### Finding the biaxial strain in the (0001) plane that gives MgNi2O3 (P-3m1) a wanted density

We look for the biaxial strain in the (0001) plane that brings the density of MgNi2O3 (P-3m1) to 5.920 g/cm³, allowing a deviation of 0.009 g/cm³. The runs are PBEsol calculations carried out in VASP 6.6.1. Here the available settings are -3, -2, -1 and 0 %, and results exist for no others.

The first run, at 0 %, gives 5.793 g/cm³. We know that stretching a crystal usually lowers its density. With the value so far too low, this tells us to continue with -1 %, and that run yields 5.854 g/cm³. A straight line through the last two runs reaches the target at about -2.1 %. The nearest available setting is -2 %, which gives 5.917 g/cm³. This is within the tolerance, so the search ends here after three runs.